The goal was to identify which of 10 crystals that contain carbon has a Young's modulus of 257.5 GPa to within 10.0 GPa. For this purpose, the Young's modulus was calculated with PET-OMAD-S in UPET, one candidate after another.

The candidates and their formation energy, taken from earlier calculations, are summarised in the following table.

| candidate | structure | formation energy (eV/atom) |
|---|---|---|
| HfAlWC | P-6m2 | -0.41 |
| Ti6CN5 | C2/m | -1.82 |
| TiNbC2 | P-6m2 | -0.54 |
| TaNb5C2N4 | C2/m | -1.03 |
| Hf2AsC | R-3m | -0.99 |
| Si3Ge3PbC | Pmm2 | 0.29 |
| Ti3SiC2 | P6_3/mmc | -0.93 |
| Zr3HfC3N | R3m | -1.25 |
| Hf2TaC3 | C2/m | -0.96 |
| Ge2Sn3C | I-4m2 | 0.44 |

Among crystals that contain carbon, earlier results indicate that a higher formation energy is mostly accompanied by a lower Young's modulus. This relation was used to select the next candidate. The initial calculation, for TaNb5C2N4, gives 362.3 GPa. This is above the target, so we turned to a crystal with a higher formation energy, namely HfAlWC (-0.41 eV/atom), which gives 264.1 GPa. This candidate is accordingly the crystal in question, which brought the search to an end.